## Target density for GaCuSeS (Cc): a search over the pressure

To find the pressure for which the density of GaCuSeS (Cc) is 5.27 g/cm³ (within 0.02 g/cm³), I ran a series of PBEsol calculations in GPAW. Only 0, 2, 4 and 8 GPa can be used as settings.

The first run, at 0 GPa, gives 5.05 g/cm³. I found the value to be too low. As pressure raises the density, the next setting to try was 2 GPa, and it gave 5.17 g/cm³. Drawing a straight line through the two most recent results puts the target at roughly 3.7 GPa. The nearest setting I can use is 4 GPa. It gives 5.28 g/cm³. The value is within the tolerance, so the search was complete after three runs.